# Search over biaxial strain in the (001) plane for a target volume per atom of CdGeP2 (I-42d)

Calculations with HSE06 in VASP were used to find at which biaxial strain in the (001) plane the volume per atom of CdGeP2 (I-42d) came to 23.19 Å³, within 0.04 Å³. The settings open to the runs were limited to 0, +1.5, +3 and +4.5 %.

The search began at +3 %, which gave 23.01 Å³. The last value was too low. The next setting, +4.5 %, was taken from the side indicated by the fact that stretching a crystal usually gives it more volume, and the run gave 23.22 Å³. The result matched the target of 23.19 Å³ within the tolerance, and no further runs were made. By interpolation between the runs, the value would be exactly 23.19 Å³ at about +4.29 %.